# Memo: which of the point defects in crystals that contain tungsten meets the wanted change in volume per atom

I am looking for a crystal among 10 point defects in crystals that contain tungsten whose change in volume per atom is −1.1 %, give or take 0.2 %. Each candidate is calculated separately with rev-vdW-DF2 in Quantum ESPRESSO. The table below lists the distance to the site's neighbours of each candidate from earlier calculations.

| candidate | crystal structure | defect | mean distance to neighbours (Å) |
|---|---|---|---|
| NbWSe4 | P-3m1 | Ta-doped, cell of 36 atoms | 2.5921 |
| W3MoSe7S | P3m1 | 11.1% Bi | 2.7831 |
| WMo3Te6S2 | P-6m2 | Cl-doped, cell of 36 atoms | 2.5895 |
| WMoSe4 | P-6m2 | In-doped, cell of 24 atoms | 2.6741 |
| ZrWTe3Se | P3m1 | Sb-doped, cell of 24 atoms | 2.9601 |
| W4Te7Se | Pm | Mo-doped, cell of 24 atoms | 2.6894 |
| WMoSe2S2 | P3m1 | Ta-doped, cell of 24 atoms | 2.5059 |
| WTe2 | P6_3/mmc | S-doped, cell of 24 atoms | 2.4291 |
| ZrWSb2Cl2 | P-6m2 | 25% Se | 2.6089 |
| PtWTeS3 | P3m1 | Ta-doped, cell of 24 atoms | 2.6247 |

For point defects in crystals that contain tungsten, earlier results link a larger distance to the site's neighbours to a larger change in volume per atom in most cases. That guided which candidate I took. For ZrWSb2Cl2 with 25% Se, the first candidate, I get 1.6 %. That is too high, so the next candidate should have a smaller distance to the site's neighbours. I chose S-doped WTe2, whose distance to the site's neighbours is 2.4291 Å. It gives −1.7 %. A linear estimate from the last two results points to a distance to the site's neighbours near 2.4618 Å. The closest remaining crystal is Ta-doped WMoSe2S2, at 2.5059 Å, which gives 0.5 %. After three runs, I have no candidate to propose. The results and the rule I followed point to a distance to the site's neighbours between 2.4291 Å and 2.5059 Å for the wanted crystal, yet every untried candidate lies outside that range. Of the crystals computed, S-doped WTe2 came closest, with −1.7 %.